# Tuning the volume per atom of Al4AsP3 (R3m) by share of As replaced by Sb

To find the share of As replaced by Sb that brings the volume per atom of Al4AsP3 (R3m) to 22.0 Å³ (within 0.1 Å³), a series of PBE calculations was run in VASP 6.6.1. Only the following settings can be checked: 0, 33.3, 66.7 and 100 %.

At 66.7 %, the starting point, the result is 22.5 Å³.

Since the value is too high and the direction is not yet known, a second run was made at 100 %. It gives 23.0 Å³.

The next setting comes from a straight line through the last two runs, which hits the target at roughly 33 %. Nearest available is 33.3 %, with 22.0 Å³.

This lies within tolerance of the target of 22.0 Å³, and the search ends after three runs.